The target is a band gap of 0.998 eV for GeSnO2 (P4/nmm), to within 0.040 eV. The setting varied is biaxial strain in the (001) plane, and each run uses LDA in ABINIT. The crystal structures had been relaxed with r2SCAN+rVV10 before these calculations. Calculations are available only at the following settings: -3, -1.5, 0, +1.5 and +3 %.

The first run, at -1.5 %, gives 0.506 eV. The result falls short of the target. To find the direction, a second run follows at -3 % and yields 0.286 eV.

Drawing a straight line through the two latest results puts the target near +1.9 %. At +1.5 %, the nearest setting, the result is 0.887 eV. A straight line through the last two runs reaches the target at about +2.3 %. The nearest available setting is +3 %, which gives 0.989 eV. That result meets the target of 0.998 eV within the tolerance, so no further runs are needed.